## Screening crystals that contain tin for a target effective hole mass

The question was which of 12 crystals that contain tin had an effective hole mass of 1.5 mₑ, within 0.1 mₑ. The effective hole mass was calculated for one candidate at a time with PBE+D3 in CP2K. These calculations were based on structures that had earlier been relaxed with PBE. Values of the band gap for all candidates came from earlier calculations and are shown below.

```
candidate   structure  band gap (eV)
GeSnN2           Ima2          0.795
Si3GeSn2N8         Pm          1.908
SnPbO3            R32          1.375
Si4SnC5           R3m          1.110
SiGeSn2O8          P3          2.604
Zn2GeSnN4          Pc          0.828
Si6GeSnC8          Cm          0.852
Si7SnC8           R3m          0.537
ZnSnO3            R32          0.971
SrSn2PbO6       I-42m          1.234
ZnHgSnTe3        P3m1          0.406
SiSnC2           P3m1          1.399
```

In selecting candidates, I relied on the trend found earlier for crystals that contain tin: those with a larger band gap mostly showed a larger effective hole mass. The search began with GeSnN2, which gave 0.6 mₑ. This was too low, so a crystal with a larger band gap was tried next: SiSnC2, with a band gap of 1.399 eV. It gave 0.6 mₑ. The result was too low. A candidate with a larger band gap was therefore chosen, Si3GeSn2N8 at 1.908 eV, and it gave 1.5 mₑ. This crystal met the target within the tolerance, which concluded the search after three runs.